Which of 14 crystals of three elements has a minimum direct gap of 2.9 eV, within 0.2 eV? To answer this, we calculated the minimum direct gap of the candidates one at a time, with PBE+D3(BJ) in GPAW. All calculations start from structures that had previously been relaxed with PBE.

The following table lists the candidates together with their mean atomic mass, known in advance.

| candidate | structure | mean atomic mass (u) |
|---|---|---|
| SrBrF | P4/nmm | 62 |
| ZnCd2Te3 | P6_3mc | 112 |
| MgSiO3 | R32 | 20 |
| Na5Au3O4 | I4/mmm | 64 |
| MgSiN2 | Pna2_1 | 20 |
| PbGeO3 | R32 | 66 |
| AlB7N8 | Cm | 13 |
| GaIn2P3 | I-4m2 | 65 |
| Li2AgSb | Cmcm | 61 |
| Al2InN3 | P-3m1 | 35 |
| Al2B3As5 | C2 | 46 |
| Zn3HgS4 | P3m1 | 66 |
| MgSO4 | Cmcm | 20 |
| Al3BiO6 | R3 | 39 |

Among crystals of three elements, a higher mean atomic mass has generally gone together with a smaller minimum direct gap in earlier results, so the search was steered accordingly. The search opened with MgSiN2, which gave 4.4 eV. Since the value lay above the target, the next candidate was Al3BiO6, which has a higher mean atomic mass of 39 u, and its calculation returned 2.8 eV. That matches the target of 2.9 eV, and the search was complete.